# Search among crystals of space group P3m1 for a given density of states near the Fermi level

We search 8 crystals of space group P3m1 for a density of states near the Fermi level of 0.189 states/eV per atom, within 0.010 states/eV per atom. One candidate is calculated at a time, with vdW-DF2 in SIESTA. The structures used here come from an earlier relaxation with rev-vdW-DF2.

For all candidates, the mean atomic mass is known in advance:

| candidate | mean atomic mass (u) |
|---|---|
| B2TeC | 40.31 |
| GaGe2SbTe5 | 108.30 |
| NbWTe2Se2 | 114.98 |
| TiWTe2Se2 | 107.47 |
| ReSnS4 | 72.19 |
| ReWTe2Se2 | 130.53 |
| ZrWTe2Se2 | 114.70 |
| TiSnSe2S2 | 64.77 |

The choice follows a trend seen in earlier results for crystals of space group P3m1. When the mean atomic mass is higher, the density of states near the Fermi level is mostly higher too.

1. We start with TiWTe2Se2. It gives 0.308 states/eV per atom.
2. Too high. We pick a candidate with a lower mean atomic mass, ReSnS4 (72.19 u). The result is 0.432 states/eV per atom.
3. The result for ReSnS4 does not follow the rule of thumb. So mean atomic mass does not explain everything. The search continues. To bring the value down, the next crystal needed a lower mean atomic mass. I took B2TeC, with 40.31 u, and the result was 0.196 states/eV per atom.

This is the one that was looked for. The search stops after three runs.